For CoWP (Pnma), the pressure giving a density of 12.77 g/cm³ within 0.03 g/cm³ is sought through PET-MAD-S 1.6 calculations in UPET. The accessible settings are limited to 0, 3, 6 and 12 GPa.

Initially, at 12 GPa, the value is 13.21 g/cm³. Physical reasoning sets the next step: pressure raises the density. As the value is too high, the search continues at 6 GPa and obtains 12.91 g/cm³. The linear estimate from the last two runs is about 3.2 GPa. At 3 GPa, nearest to it, the result is 12.75 g/cm³. The result agrees with the target of 12.77 g/cm³ within the tolerance, and the search is complete.